This section describes a search among 8 films with (11-20) faces for an ionisation energy of 5.52 eV, allowing 0.03 eV. Candidates are calculated one at a time with rSCAN in GPAW. The atomic positions and cell shapes had already been relaxed with r2SCAN before the present calculations.

For each candidate, the band gap is already known from earlier calculations, and we list it below.

```
candidate,crystal structure,film,band gap (eV)
Si2GeSn(11-20),P3m1,"4.1 Å, H-capped",2.768
Al2PN(11-20),P3m1,8.6 Å,1.526
NaBiF4(11-20),R-3m,4.0 Å,4.966
In2AsP(11-20),R3m,4.2 Å,1.942
SrGaSiH(11-20),P3m1,4.2 Å,0.798
GaAlP2(11-20),P3m1,5.8 Å,1.468
AlAs(11-20),wurtzite,18.0 Å,1.860
ZnHgTeSe(11-20),R3m,6.5 Å,1.328
```

Among films with (11-20) faces, a larger band gap mostly goes with a higher ionisation energy, as earlier results show. This tells us which candidates to try first.

The search opens with Si2GeSn(11-20), which gives 5.68 eV. This is too high, so the next candidate should have a smaller band gap. We take In2AsP(11-20), with a band gap of 1.942 eV, and obtain 5.52 eV. Since the result falls within the tolerance, the search ends with this crystal.